Finding the isotropic strain that gives Al2O3 (corundum) a chosen pressure

The question is this. At which isotropic strain does the pressure of Al2O3 (corundum) reach 9.54 GPa, within 1.00 GPa? We answer it with calculations using LDA in the unnamed plane-wave code. Not every setting can be computed. The runs are limited to -3, -2.25, -1.5 and -0.75 %.

The first run, at -1.5 %, gives 12.77 GPa.

Here the result is too high. Since compressing the lattice raises the pressure, we can tell where to look rather than guess. The next run uses -0.75 %, and it yields 6.08 GPa.

The search ends without a match. The results for -1.5 % and -0.75 % bracket 9.54 GPa, yet neither falls within the tolerance. We keep -1.5 % as the closest, at 12.77 GPa. A linear estimate places the target near -1.14 %.